At what pressure does the volume per atom of Zr2Ge2TeO (P4mm) reach 17.664 Å³ within 0.060 Å³? Runs with MACE-MPA-0 in MACE settle this. Calculations are available only at 0, 2.5, 5, 7.5 and 10 GPa, so the answer must be chosen from these settings.

The search begins at 0 GPa with a value of 18.661 Å³.

It is known that pressure lowers the volume per atom. The present value is too high, so the search moves to 5 GPa and obtains 17.941 Å³.

A straight line through the last two runs reaches the target near 6.9 GPa. The nearest available setting, 7.5 GPa, gives 17.661 Å³.

The target of 17.664 Å³ is thereby reached within the tolerance, after three runs in total.